# Biaxial strain in the (001) plane as a control on the band gap of NbAlO4 (C2/m)

We search for the biaxial strain in the (001) plane that brings the band gap of NbAlO4 (C2/m) to 4.109 eV, with a tolerance of 0.004 eV. Each run uses r2SCAN+rVV10 in the unnamed plane-wave code. The calculations can be set up for the following settings and no others: -4.5, -3, -1.5 and 0 %.

We start at -4.5 % and obtain 4.124 eV. The first result, taken at an end of the range, was too high. This leaves only one direction open. Running with -3 % gives 4.106 eV. This falls within the tolerance. The search is complete after two runs. An interpolation between the runs places exactly 4.109 eV at about -3.25 %.